For Cs2LiYCl6 (Fm-3m), we look for the pressure that gives a minimum direct gap of 4.61 eV, accepting a deviation of 0.01 eV. The runs are done with FLEUR MaX-R8.1 at the LDA (VWN) level. Structural relaxation was done beforehand, with PBE. Keep in mind that calculations are possible at 0, 1.5, 3 and 6 GPa and at no other settings.

The starting point is 0 GPa, with a result of 4.75 eV. The first run used a setting at one end of the available range, and its result came out too high. Only settings on one side are left to try, so the next run uses 3 GPa. It gives 4.67 eV. From a linear estimate through the two most recent runs, the target should lie at about 5.2 GPa. The next run is at 6 GPa, the nearest available setting, and gives 4.61 eV. That is close enough to the target, and no further run is needed.